The goal is a minimum direct gap of 1.44 eV, within 0.20 eV. The candidates are 11 crystals that contain sulfur. We calculate them one after the other with HSE06@PBE, using GPAW 26.7.0. Before these calculations, the structures were relaxed with a different method, PBEsol.

We already know the mean atomic mass of all candidates. The table gives it.

```json
[
  {"candidate": "Cs4H4Se3SO16 (P1)", "mean atomic mass (u)": 38},
  {"candidate": "MgCd5SeS5 (P3m1)", "mean atomic mass (u)": 69},
  {"candidate": "Mg3Zn2CdSe3S3 (P31m)", "mean atomic mass (u)": 54},
  {"candidate": "Pb2TeS (C2/m)", "mean atomic mass (u)": 144},
  {"candidate": "AlGaS3 (R-3c)", "mean atomic mass (u)": 39},
  {"candidate": "YNbSN2 (P-6m2)", "mean atomic mass (u)": 48},
  {"candidate": "SrAlS2F (P4/mmm)", "mean atomic mass (u)": 40},
  {"candidate": "MgSO4 (I-4)", "mean atomic mass (u)": 20},
  {"candidate": "ZnCd6Te6S (Cm)", "mean atomic mass (u)": 110},
  {"candidate": "Sr2MgSO6 (Fm-3m)", "mean atomic mass (u)": 33},
  {"candidate": "ZnPbS2 (R3m)", "mean atomic mass (u)": 84}
]
```

Among crystals that contain sulfur, the minimum direct gap is mostly smaller where the mean atomic mass is higher. This is known from earlier results. We choose candidates with it in mind.

For Pb2TeS, the first candidate, the minimum direct gap is 0.90 eV. Too low. We move to a lower mean atomic mass and choose ZnCd6Te6S, whose mean atomic mass is 110 u. The result is 1.41 eV. The search ends here, after two runs. This is the crystal we looked for.